## The transverse strain of Al3Pt2 (P-3m1) as a function of strain along [0001] under uniaxial stress

For Al3Pt2 (P-3m1), we search for the strain along [0001] under uniaxial stress that gives a transverse strain of 0.306 % within 0.060 %. The runs use LDA in SIESTA. Calculations are available only at -2.4, -1.2, +1.2 and +2.4 %.

A first run at -2.4 % yields 0.656 %. Because a crystal that is stretched in one direction usually shrinks across it, a result that is too high points to -1.2 %. That setting gives 0.327 %. The result lies within the tolerance. The search ends after two runs.